**Looking among point defects in crystals that contain silicon for a given maximum gap near the Fermi level**

We want to find, among 9 point defects in crystals that contain silicon, a crystal whose maximum gap near the Fermi level is 4.8 eV, allowing 0.2 eV. The maximum gap near the Fermi level is calculated for one candidate after another with PBE in Quantum ESPRESSO 7.5.

The table below gives the distance to the site's neighbours of the candidates, as found in earlier calculations.

| candidate | crystal structure | defect | mean distance to neighbours (Å) |
|---|---|---|---|
| Ge2SiN4 | P2_1/m | O-doped, cell of 28 atoms | 1.889 |
| SiSn3O8 | R-3 | F-doped, cell of 24 atoms | 2.233 |
| HfSiO4 | Cmmm | 25% P | 2.356 |
| Si5Ge | P-3m1 | Bi-doped, cell of 36 atoms | 2.660 |
| LuNbSi2O8 | I-4m2 | In-doped, cell of 48 atoms | 1.998 |
| SiGeO4 | I-4 | Ga-doped, cell of 30 atoms | 1.839 |
| SiO2 | C222_1 | 25% Ga | 1.836 |
| SiC | R3m | 4.76% N | 1.913 |
| Si3N4 | P6_3/m | 12.5% C | 1.808 |

In earlier results for point defects in crystals that contain silicon, the distance to the site's neighbours and the maximum gap near the Fermi level mostly move in opposite directions: a larger distance to the site's neighbours tends to come with a smaller maximum gap near the Fermi level. This informs which candidate we take.

The search begins with Bi-doped Si5Ge, whose maximum gap near the Fermi level turns out to be 0.5 eV.

Since the value is too low, we pick a candidate with a smaller distance to the site's neighbours. That is SiC with 4.76% N, at 1.913 Å, which yields 1.6 eV.

The result falls short of the target. Next comes SiO2 with 25% Ga, with a smaller distance to the site's neighbours of 1.836 Å, and it gives 4.7 eV.

This crystal satisfies the requirement, and we can stop after three runs.